Which of 8 sheets that contain tungsten has an energy above the bulk of 0.48 J/m², within 0.01 J/m²? I calculated the energy above the bulk with CHGNet 0.3.0+D3(BJ) in the chgnet package, one candidate at a time. Earlier calculations give the mean nearest-neighbour distance of all candidates, as listed below.

```
candidate          form  mean nearest-neighbour distance (Å)
W2SeS3         2 layers                               2.4292
W2Se3S     single layer                               2.4766
WSeS       single layer                               2.4559
WMoSe4         4 layers                               2.5335
ZnWO4          2 layers                               1.8814
W2TeS3     single layer                               2.4532
WSe2           4 layers                               2.5402
WTeSe          3 layers                               2.6153
```

Among sheets that contain tungsten, earlier results show that those with a larger mean nearest-neighbour distance mostly have a higher energy above the bulk. I used this to guide the choice.

My first calculation was for W2TeS3. The result is 0.53 J/m².

That is too high, so I turned next to a crystal with a smaller mean nearest-neighbour distance: W2SeS3, whose mean nearest-neighbour distance is 2.4292 Å. It gives 0.51 J/m².

Since the result is too high, the next candidate has a smaller mean nearest-neighbour distance. I chose ZnWO4 (1.8814 Å), which gives 0.43 J/m².

I made three runs in total and did not find the crystal I was looking for. By the rule behind the search and the values obtained, its mean nearest-neighbour distance should lie between 1.8814 Å and 2.4292 Å. None of the candidates left untried falls in that window. The nearest value came from W2SeS3, with 0.51 J/m².